In this exercise, the strain along [001] under uniaxial stress is varied until the maximum zone-centre phonon frequency without LO shift of YC2 (I4/mmm) lies within 3.0 cm⁻¹ of 1648.0 cm⁻¹. The maximum zone-centre phonon frequency without LO shift is calculated with PBEsol in the unnamed plane-wave code. For this exercise, the available settings are limited to -3, -2, -1 and 0 %.

A first calculation at -1 % yields 1666.4 cm⁻¹.

With the result above the target and only one run done, the direction is unclear. A run at 0 % gives 1646.8 cm⁻¹. Since this is within the tolerance, no further runs are needed. In total the search took two runs.